# Hf2Ti5IrSi8 (Pm): the biaxial strain in the (010) plane that gives a chosen mean nearest-neighbour distance

Search over biaxial strain in the (010) plane for Hf2Ti5IrSi8 (Pm). Target mean nearest-neighbour distance: 2.525 Å within 0.001 Å. Each run is a PET-OMat-S calculation in UPET 0.3.1. The available settings are 0, +1.2, +2.4 and +3.6 %. No others can be run.

The first run is at 0 %. It gives 2.506 Å. The result is too low. From physics, stretching a crystal usually moves its atoms apart. That points to +2.4 % as the next setting. +2.4 % gives 2.519 Å. A straight line through the last two runs reaches the target at about +3.5 %. The nearest available setting is +3.6 %. It gives 2.525 Å. This is within the tolerance. The search ends here.

Each run from the steps above is listed here. The order is the order of the runs.

```
strain (%),mean nearest-neighbour distance (Å)
0,2.506
2.4,2.519
3.6,2.525
```